## Search over share of Li replaced by Na for a chosen mean nearest-neighbour distance in LiH (rock salt)

The aim is to find the share of Li replaced by Na at which the mean nearest-neighbour distance of LiH (rock salt) reaches 2.31 Å, to within 0.02 Å. The mean nearest-neighbour distance is calculated with PBEsol in VASP. Calculations are available only at the following settings: 0, 25, 50, 75 and 100 %.

At 50 %, the first run yields 2.23 Å. The value is too low. As a single run gives no direction, a second is made at 100 %, giving 2.40 Å. The last two runs, joined by a straight line, point to about 74 %. The nearest setting that can be used is 75 %, giving 2.32 Å. This is within the tolerance, and the search ends after three runs.

For reference, the runs described above are tabulated here in the order in which they were performed.

```
share replaced (%)  mean nearest-neighbour distance (Å)
50                                                 2.23
100                                                2.40
75                                                 2.32
```